The question here is which biaxial strain in the (100) plane brings the minimum direct gap of Zn3Se2S (Cmc2_1) to 2.811 eV within 0.010 eV, and we address it with GLLB-SC in GPAW. The crystal structures used here had been relaxed beforehand with a different method, r2SCAN. Runs were possible at -4.5, -3, -1.5 and 0 % and at no other settings, which limits the question to these points.

The first run, at 0 %, gives 2.776 eV. With the first run at a limit of the range and its value too low, the search could move in one direction only. It turned next to -1.5 %, and the result was 2.836 eV. Neither -1.5 % nor 0 % meets the target within the tolerance, even though these neighbouring settings give results on either side of 2.811 eV. The smaller deviation belongs to -1.5 %, which gives 2.836 eV, while a straight line between the two results reaches the target near -0.9 %.